WS2 (single layer): finding the share of S replaced by Se that gives the wanted mean nearest-neighbour distance

At what share of S replaced by Se does the mean nearest-neighbour distance of WS2 (single layer) reach 2.51 Å, within 0.01 Å? We answer this with Stillinger-Weber calculations in LAMMPS 22 Jul 2025. Only a fixed set of settings can be run: 0, 16.7, 66.7, 83.3 and 100 %.

At 16.7 %, the first run gives 2.40 Å. The result is too low. To see which way to go, we need a second run. At 0 % we get 2.39 Å. This step took us further from the target. The next setting is 66.7 %, on the other side. There we get 2.45 Å. That step went the right way, but not far enough. The next run is at 83.3 %, further on. It gives 2.47 Å. We moved in the right direction but fell short. So we go on to 100 %. It gives 2.51 Å. That falls within the tolerance. We are done after five runs.